We want the mean nearest-neighbour distance of Ti2NiPtSi2 (P2_1/m) to come to 2.389 Å, give or take 0.001 Å, and we look for the shear strain between [100] and [010] that does this. Each run is a PBEsol calculation in VASP. Our choice is restricted to 0, +1.12, +2.25 and +3.38 %, because these are the only settings at which a run can be done.

At 0 %, the starting point, the result is 2.401 Å. With the first run at one end of the range giving too high a value, the search can only continue toward the other end. The next step is +1.12 %, which yields 2.397 Å. The linear estimate from the two latest results is about +3.4 %. The closest setting to that is +3.38 %, which gives 2.389 Å. This matches the target of 2.389 Å within the tolerance, so the search stops after three runs.